Calculations with LDA in SIESTA are used to answer one question: at which strain along [001] under uniaxial stress does AgBiO2 (C2/m) reach a volume per atom of 17.438 Å³, within 0.009 Å³? The choice is restricted. Runs are possible at -1.2, 0, +1.2 and +2.4 %, and not at values in between.

At 0 %, the starting point, the value comes out as 17.485 Å³.

Here the result is too high. Since stretching a crystal usually gives it more volume, we can tell where to look rather than guess. The next run uses −1.2 %, and it yields 17.433 Å³.

The run at −1.2 % gives 17.433 Å³, which is close enough to 17.438 Å³. The search ends after two runs.